**Finding a target minimum direct gap among crystals of space group R3m that contain phosphorus**

Candidates: 12 crystals of space group R3m that contain phosphorus. Target: a minimum direct gap of 0.56 eV, within 0.06 eV. Method LDA, code SIESTA 5.4.2, one candidate per run. The following table gives the known mean atomic mass of every candidate.

| candidate | mean atomic mass (u) |
|---|---|
| GaBAsP | 46.6 |
| Al3Ga2AsP4 | 41.9 |
| Al3In2As3P2 | 59.7 |
| AlInSbP | 73.6 |
| Ga4InAsP4 | 59.3 |
| NaBiPI | 97.5 |
| Ga5As4P | 67.9 |
| AlInP2 | 50.9 |
| Ga2In3AsP4 | 68.3 |
| Ga2In2AsP3 | 67.1 |
| ZnAlPS | 38.8 |
| GaInAsP | 72.6 |

For crystals of space group R3m that contain phosphorus, previous results link a higher mean atomic mass to a smaller minimum direct gap in most cases, which informs the next choice.

The search starts with GaBAsP, which gives 1.39 eV.

The result exceeds the target. Next is a crystal with a higher mean atomic mass, Ga5As4P (67.9 u), which gives 0.67 eV.

A linear estimate from the last two results gives a mean atomic mass of about 71.2 u. The closest remaining candidate is GaInAsP (72.6 u), which yields 0.35 eV.

A straight line through the last two results puts the target at a mean atomic mass of about 69.5 u. Of the remaining candidates, Ga2In3AsP4 comes nearest, with 68.3 u. It gives 0.53 eV.

This crystal meets the criterion, so no further candidates are checked.